This search goes through 10 crystals that contain arsenic for a density of 5.224 g/cm³, within 0.200 g/cm³. PBE calculations in GPAW treat one candidate at a time.

Candidates with their known mean atomic mass:

| candidate | mean atomic mass (u) |
|---|---|
| Al4AsP3 (Pm-3m) | 34.47 |
| GaIr2As (P-6m2) | 132.27 |
| SrCaFe4As4 (Cmmm) | 65.08 |
| Al3Ga3Sb2As4 (Cm) | 69.44 |
| AlGaIn4As2P4 (C222) | 69.14 |
| Ru2AsP (Pmc2_1) | 77.01 |
| Al3Sb2As (P3m1) | 66.56 |
| Zn3As2 (Ia-3) | 69.20 |
| La2AsN (P4/mmm) | 91.69 |
| InB2Bi2As (Cm) | 104.89 |

Earlier results for crystals that contain arsenic show that those with a higher mean atomic mass mostly have a higher density. This guides the choice of candidate.

The first candidate is Al4AsP3, with a density of 3.379 g/cm³.

Too low. Next comes Al3Sb2As, with a higher mean atomic mass of 66.56 u. Result: 3.972 g/cm³.

Below the target. Ru2AsP has a higher mean atomic mass, 77.01 u, and gives 8.679 g/cm³.

Linear estimate: a mean atomic mass of about 69.34 u. Nearest remaining candidate: Al3Ga3Sb2As4, at 69.44 u. Result: 4.483 g/cm³.

The search for 5.224 g/cm³ ends without a match. Results so far and the search rule point to a mean atomic mass between 69.44 u and 77.01 u. None of the remaining candidates lies there. Of all four runs, the one for Al3Ga3Sb2As4 came closest, at 4.483 g/cm³.